Selecting from crystals that contain boron by band gap

The aim is to find, among 11 crystals that contain boron, one with a band gap of 1.30 eV (tolerance 0.08 eV). Candidates are calculated one by one using TASK in GPAW. The calculations use structures previously relaxed with a different method, r2SCAN.

Each candidate's mean atomic mass, known in advance, is as follows.

| candidate | structure | mean atomic mass (u) |
|---|---|---|
| B3Sb2As | P3m1 | 58.48 |
| InCu2BS4 | I-4 | 47.62 |
| GaBAs2 | P-4m2 | 57.59 |
| GaBSb2 | P-4m2 | 81.01 |
| GaBN2 | P-4m2 | 27.14 |
| In2BN3 | P6_3mc | 47.08 |
| B2SbAs | P-4m2 | 54.58 |
| GaB2As3 | P3m1 | 52.68 |
| InCu2BTe4 | I-4 | 95.39 |
| B3AsP2 | P3m1 | 28.22 |
| Sc2BN3 | P6_3mc | 23.79 |

The choice was guided by earlier results for crystals that contain boron: where the mean atomic mass is higher, the band gap is mostly smaller.

Starting with B2SbAs, the calculated band gap is 1.13 eV. To bring the value up, a candidate with a lower mean atomic mass is needed. GaB2As3, whose mean atomic mass is 52.68 u, gives 0.80 eV. The result for GaB2As3 moved away from the target, against the rule of thumb, so mean atomic mass does not decide the matter on its own. The search continues. With the result too low, the next choice is In2BN3, which has a lower mean atomic mass (47.08 u). The calculation gives 1.07 eV. The value is below the target, so B3AsP2 is chosen for its lower mean atomic mass of 28.22 u. Its result is 1.37 eV. As this is close enough to the target of 1.30 eV, no further crystals were examined.